We want to find the strain along [1-100] under uniaxial stress at which InAlN2 (P3m1) has a volume per atom of 13.00 Å³, to within 0.01 Å³. The calculations are done with PBEsol in Quantum ESPRESSO. The runs can only be carried out at the following settings: 0, +0.75, +1.5 and +2.25 %.

We begin with 0 %, which yields 12.86 Å³.

Known from physics: stretching a crystal usually gives it more volume. With the current value too low, the search moves to +1.5 % and obtains 12.95 Å³.

A straight line through the two latest points gives about +2.33 %. We run the nearest available setting, +2.25 %, and get 13.00 Å³.

The result is within the tolerance, which completes the search. In total we made three runs.